Finding the strain along [010] under uniaxial stress that gives TiWO5 (Amm2) a set volume per atom

The strain along [010] under uniaxial stress is sought at which the volume per atom of TiWO5 (Amm2) comes to 12.72 Å³ (tolerance 0.01 Å³). Method: LDA in VASP 6.6.1. Only the settings -1.6, -0.8, 0, +0.8 and +1.6 % are available for runs.

At -0.8 %: 12.64 Å³.

Because stretching a crystal usually gives it more volume, a value that is too low calls for +0.8 %. Result: 12.73 Å³. This lies within the tolerance. Done after two runs.